### Finding the right share of O replaced by N for a chosen lattice parameter a in MgZnO2 (P-6m2)

We set out to find which share of O replaced by N gives MgZnO2 (P-6m2) a lattice parameter a of 3.4716 Å, within 0.0030 Å, by calculating with r2SCAN in VASP 6.6.1. The calculations can only be run at a fixed set of settings, however: 0, 6.25, 12.5 and 25 %.

A first calculation at 12.5 % comes out at 3.4975 Å.

The result lies above the target. To learn which way to move, we need a second point, so the next run is at 6.25 %. It comes out at 3.4848 Å.

Since the last step helped but did not reach the target, the following run is further along, at 0 %, with a result of 3.4716 Å.

The result is within the tolerance, so the search finishes after three runs.